Dependence of the band gap of LiZnP (half-Heusler) on share of P replaced by As

This entry determines the share of P replaced by As at which the band gap of LiZnP (half-Heusler) reaches 1.326 eV, within 0.040 eV, using PBE calculations in VASP. The data cover the settings 0, 25, 50, 75 and 100 % and no others.

A first calculation at 100 % returns 0.533 eV.

Too low a value at the very first setting, which lies at one end of the range, leaves settings on one side only. Of these, 50 % is tried next and gives 0.962 eV.

Drawing a straight line through the two latest results puts the target near 8 %. At 0 %, the nearest setting, the result is 1.336 eV.

With that, the result lies within the tolerance, and the search stops after three runs.